**Finding the share of Zn replaced by Mg that sets the band gap of Zn3Cd3Se2S4 (P3m1)**

At what share of Zn replaced by Mg does the band gap of Zn3Cd3Se2S4 (P3m1) reach 1.50 eV, to within 0.03 eV? We answer this with calculations using PBEsol in VASP. Runs are available at 0, 33.3, 66.7 and 100 % only, so the answer must be sought among these settings.

At 33.3 % the calculation gives 1.29 eV. This is too low, and a single run cannot tell us which way to go, so a second run is made at 66.7 %. It gives 1.49 eV. The value is now close enough to 1.50 eV, and no further runs are needed.